Finding the biaxial strain in its plane that gives Pt3SeS5 (single layer) a wanted band gap

Question: at what biaxial strain in its plane is the band gap of Pt3SeS5 (single layer) equal to 1.647 eV, within 0.008 eV? Method: PBEsol calculations with Quantum ESPRESSO 7.5. Only the settings 0, +0.75, +1.5 and +2.25 % are available for runs.

The first run, at +2.25 %, gives 1.538 eV. The first result, taken at an end of the range, was too low. That leaves settings on one side only, so we go on with +1.5 %, which yields 1.597 eV. A linear estimate from the last two runs points to about +0.86 %, so we run at +0.75 %, the closest setting, and get 1.652 eV. This meets the target within the tolerance, and the search ends.